We determine the biaxial strain in the (001) plane at which the strain normal to the plane of TaNbAsP (Imm2) reaches 1.9 % within 0.2 %, using PET-MAD-S 1.6 calculations in UPET 0.3.1. Calculations are available only at the following settings: -2, -1, +1 and +2 %.

The first run, at +2 %, gives -1.8 %. It is known that a crystal that is stretched in a plane usually gets thinner across it. As the value so far is too low, the search moves to +1 %, which gives -0.9 %.

A linear fit to the two most recent results places the target near -2.1 %. At -2 %, the nearest setting available, the result is 1.9 %. With this result inside the tolerance, the search concludes after three runs.

All runs described above are listed below in the order performed.

| strain (%) | normal strain (%) |
|---|---|
| 2 | -1.8 |
| 1 | -0.9 |
| -2 | 1.9 |